For Mn5FeSn2 (Amm2), find the biaxial strain in the (010) plane at which the maximum atomic spin moment comes to 2.996 μB within 0.010 μB. Each run is a calculation with r2SCAN in the unnamed plane-wave code. All structures come from an earlier relaxation with PBE, a different method. Only the following settings are available: -1.2, 0, +1.2 and +2.4 %.

A first calculation at 0 % yields 3.083 μB.

Since the value is too high and a single run gives no direction, a second run follows at +1.2 %, with 3.149 μB.

Drawing a straight line through the last two results puts the target at about −1.6 %, so −1.2 % is run next and gives 3.002 μB.

Here the result meets the target of 2.996 μB within the tolerance, and the search is finished.